## Zn2SeS (P6_3mc): solving for the thickness of a film with (10-10) faces that yields a given minimum direct gap

The question here is at which thickness of a film with (10-10) faces the minimum direct gap of Zn2SeS (P6_3mc) reaches 3.449 eV, within 0.010 eV. We answer it with PBE0@PBE calculations in GPAW. The geometries going into these calculations come from a prior relaxation with PBEsol. Calculations are possible at 6.7, 10.1, 13.4 and 16.8 Å, and at no other settings.

Our first setting is 16.8 Å, which gives 3.377 eV. With the first run at the end of the range already too low, every remaining candidate lies on one side. The workflow picks 10.1 Å and obtains 3.455 eV. This meets the target within the tolerance. The search took two runs in total.